### A screen of crystals that contain silicon for a given band gap

We search among 10 crystals that contain silicon for one with a band gap of 1.9 eV. A difference of 0.2 eV is allowed. Each candidate is calculated in turn with LDA in the unnamed plane-wave code.

Below is the mean nearest-neighbour distance of each candidate, as found in earlier calculations.

```
candidate    structure  mean nearest-neighbour distance (Å)
SiO2          P6_3/mmc                                1.597
CoPdSi           P-62m                                2.302
Co3RuSi8         Pm-3m                                2.304
SiC               P3m1                                1.873
HfSiO4        I4_1/amd                                1.697
La2Ti3AuSi4      P-4m2                                2.640
PtIr4RuSi6       I-42m                                2.438
Pd3PtSi2Ge2         Cm                                2.431
ThHfSi2O8        I-4m2                                1.728
Zr3SiO8         P4/mmm                                2.117
```

Earlier results hold a useful hint for crystals that contain silicon. Those with a larger mean nearest-neighbour distance tend to have a smaller band gap. So the mean nearest-neighbour distance guides the search. The first candidate is La2Ti3AuSi4. Its band gap comes out as 0.0 eV. This lies below the target. So we move to a smaller mean nearest-neighbour distance. Co3RuSi8 has 2.304 Å and gives 0.0 eV. Too low. We need a smaller mean nearest-neighbour distance, so we take Zr3SiO8 (2.117 Å). It gives 0.7 eV. The straight line through the last two results reaches the target at a mean nearest-neighbour distance of about 1.796 Å, and ThHfSi2O8 (1.728 Å) is closest among those left. It gives 4.7 eV. The result is too high. A crystal with a larger mean nearest-neighbour distance should help. We choose SiC, at 1.873 Å, and get 2.0 eV. The result is close enough to 1.9 eV, and the search stops here.